The goal is an ionisation energy of 5.431 eV, within 0.080 eV. We test 13 films with (110) faces one by one, using r2SCAN in GPAW 26.7.0. Before these calculations, all structures had been relaxed with PBE. The table lists the band gap of each candidate, taken from earlier calculations.

\begin{tabular}{lrrr}
\hline
candidate & crystal structure & film & band gap (eV) \\
\hline
InP(110) & – & 8 Å, P at the surface & 1.52 \\
ScAl2GaN4(110) & P4mm & 4.3 Å & 1.41 \\
CuInS2(110) & I-42d & 9.9 Å & 0.79 \\
SiSe2(110) & I-42d & 6.0 Å & 2.11 \\
InCuTe2(110) & I-42d & 4.5 Å & 1.12 \\
SiGeSn2(110) & C2/m & 18.3 Å, H-capped & 0.51 \\
NaCl(110) & rock salt & 6.0 Å & 4.82 \\
BeS(110) & zinc blende & 8.6 Å & 3.20 \\
CsH(110) & CsCl type & 16.3 Å & 2.62 \\
GaCuTe2(110) & I-42d & 6.5 Å & 0.68 \\
SiC(110) & zinc blende & 10.8 Å, H-capped & 2.21 \\
CsI(110) & rock salt & 16.7 Å & 4.07 \\
AgGaS2(110) & I-42d & 10.2 Å & 1.94 \\
\hline
\end{tabular}

The choice follows a trend from earlier results for films with (110) faces: where the band gap is larger, the ionisation energy is mostly higher.

The search begins with BeS(110), which gives 6.830 eV. This is too high, so a crystal with a smaller band gap is next: InP(110), with 1.52 eV. It gives 5.463 eV. The tolerance is met. The search is complete after two runs.